Which of 11 crystals of the NiAs type has a Debye temperature of 623 K, within 10 K? The Debye temperature is calculated for one candidate at a time with r2SCAN in the unnamed plane-wave code.

For each candidate, the volume per atom has already been calculated. These values are as follows.

```
candidate	volume per atom (Å³)
IrPb	21.01
TiAl	16.59
NbC	11.22
NiS	13.17
PtSb	20.91
NiSb	17.12
PdSb	20.62
NbAs	17.82
SiSn	22.50
AlRh	13.86
WN	10.19
```

In earlier results for crystals of the NiAs type, the volume per atom and the Debye temperature mostly move in opposite directions, so that a larger volume per atom tends to accompany a lower Debye temperature. This informs the choice of candidate.

1. The first candidate is IrPb, with a Debye temperature of 220 K.
2. Since the value falls short of the target, the next candidate has a smaller volume per atom. This is NbC (11.22 Å³), which yields 619 K.

This candidate satisfies the target within the tolerance, which completes the search after two runs.